The task is to find the biaxial strain in the (10-10) plane that brings the band gap of MgZnSi2O6 (R3) to 4.609 eV, within 0.020 eV. Each run is a calculation with PBEsol in SIESTA. Only the settings 0, +0.5, +1 and +1.5 % can be computed. Values between them are not available.

The first run, at 0 %, gives 4.654 eV. The value from the first run is too high. That run used the outermost setting, so nothing lies further in that direction. We therefore turn to +1 %, and obtain 4.500 eV.

A straight line through the two latest results suggests about +0.29 %. Since +0.5 % is the nearest setting, we run there. It gives 4.578 eV. The settings 0 % and +0.5 % are neighbours, and the target of 4.609 eV lies between their results. Neither result is within the tolerance. The closest is +0.5 %, with 4.578 eV. A straight line between the two results reaches the target at about +0.30 %.